Calculations with PET-OMat-S in UPET are used to locate the biaxial strain in the (110) plane at which the strain normal to the plane of FeNi (P4/nmm) reaches -1.48 % to within 0.30 %. Runs are limited to -2, -1, +1 and +2 %, and no intermediate settings are available.

The first run, at -1 %, gives 1.57 %. Physically, a crystal that is stretched in a plane usually gets thinner across it. As the value so far is too high, the next run was made with +2 %, which yields -3.20 %. Drawing a straight line through the two most recent points gives about +0.9 % for the target. The closest setting we can use is +1 %, and it yields -1.63 %. With this, the target of -1.48 % is met within the tolerance, and the search stops here.